We search 13 crystals that contain vanadium for a formation energy of -0.98 eV/atom, allowing 0.03 eV/atom. The candidates are calculated one after another with PBE+D3(BJ), using VASP 6.6.1.

Earlier calculations give the mean nearest-neighbour distance of each candidate, as listed in the table below.

| candidate | mean nearest-neighbour distance (Å) |
|---|---|
| VFeTe2S2 (Cm) | 2.390 |
| VWTe2Se2 (P3m1) | 2.574 |
| TiVCl6 (P-31m) | 2.378 |
| VBiP2Br2 (P-6m2) | 2.667 |
| V2TeS3 (P3m1) | 2.400 |
| TiVI6 (P-31m) | 2.755 |
| VS2 (R3m) | 2.337 |
| VSn2Se4S2 (Cm) | 2.549 |
| VSbAs2I2 (P-6m2) | 2.832 |
| VPtSe4 (P2/m) | 2.506 |
| VInSe2O2 (P-6m2) | 2.415 |
| VSbAs2Br2 (P-6m2) | 2.742 |
| NbVTe4 (P-6m2) | 2.737 |

Among crystals that contain vanadium, a larger mean nearest-neighbour distance mostly goes with a higher formation energy, according to earlier results. We use this to choose the next candidate.

The first candidate is VPtSe4, with a formation energy of -0.43 eV/atom. Since the value is too high, we choose VS2, whose mean nearest-neighbour distance is smaller, at 2.337 Å. Its result is -0.99 eV/atom. Its value matches the target of -0.98 eV/atom within the tolerance, and the search stops after two runs.